Which biaxial strain in the (100) plane gives Pb3O4 (Pbam) a strain normal to the plane of 0.4 %, within 0.1 %? Runs with PBEsol in the unnamed code settle it. Calculations can be done at -1.5, -0.75, +0.75 and +1.5 % and at no other setting.

Starting at +1.5 % gives −0.8 %. The value so far is too low. Since a crystal that is stretched in a plane usually gets thinner across it, the next setting is −0.75 %. It gives 0.4 %. This meets the target of 0.4 % within the tolerance, and the search ends after two runs.